Adjusting pressure to set the mean nearest-neighbour distance of TiNbGe2 (Cmmm)

The aim was a mean nearest-neighbour distance of 2.5937 Å for TiNbGe2 (Cmmm), with a tolerance of 0.0020 Å, reached by varying the pressure. All runs were done in MACE at the MACE-MPA-0 level. Runs were available for 0, 2.5, 5, 7.5 and 10 GPa, and only for these.

Starting at 0 GPa, the calculation returned 2.6209 Å. It is known that pressure usually brings the atoms closer together. With the value too high, 2.5 GPa was chosen next and gave 2.6103 Å. Taking a straight line through the previous two runs, the target lay at about 6.4 GPa. 7.5 GPa was the nearest setting available and gave 2.5927 Å. With this the target of 2.5937 Å was met within the tolerance, and the search stopped.